**Dependence of the in-plane stress of GaAs (zinc blende) on biaxial strain in the (001) plane**

The biaxial strain in the (001) plane is varied until the calculated in-plane stress of GaAs (zinc blende) comes within 0.20 GPa of 1.53 GPa. All runs use rev-vdW-DF2 in VASP 6.6.1. The setting can take only the values -2, -1, +1 and +2 %, and no others are available for calculation.

Starting at -2 %, the calculation gives -2.32 GPa. At this stage the result was too low. It is known that more stretching needs more tensile stress. Accordingly, the search moved to -1 %, where the calculated value was -1.12 GPa. A straight line through the last two runs reaches the target at about +1.2 %. The nearest available setting, +1 %, gives 0.99 GPa. The last step went the right way but not far enough, so the next run is made further on, at +2 %. It gives 1.91 GPa. Between the adjacent settings +1 % and +2 % the calculated value passes the target of 1.53 GPa, but neither result is within the tolerance. Interpolating linearly gives an estimated setting of about +1.6 %. The closest result obtained is that for +2 %, 1.91 GPa.